# Finding the strain along [0001] under uniaxial stress at which AlGa5N6 (R3) reaches a target band gap

To determine at which strain along [0001] under uniaxial stress the band gap of AlGa5N6 (R3) comes to 2.104 eV (within 0.009 eV), we performed a series of PBE calculations with Quantum ESPRESSO 7.5. Runs can be carried out only at -1.6, -0.8, 0, +0.8 and +1.6 %, with no intermediate settings.

Starting at +0.8 %, we obtain 2.029 eV. As the value falls short of the target and one run alone gives no indication of direction, we tried 0 % next and obtained 2.099 eV. With this result inside the tolerance, the search stops, having taken two runs in total.